At which biaxial strain in the (10-10) plane does the volume per atom of LuOs3B2 (P6/mmm) reach 12.979 Å³, to within 0.020 Å³? Calculations with PET-MAD-S 1.6 in UPET are used to find out. A run may be requested at -1.6, -0.8, 0, +0.8 and +1.6 %, but not at any other setting.

We begin at +0.8 %, which gives 13.177 Å³. The current value is too high. It is known that stretching a crystal usually gives it more volume, so the appropriate next step is −0.8 %, for which the value is 12.975 Å³. Since this is close enough to 12.979 Å³, the search ends at this point.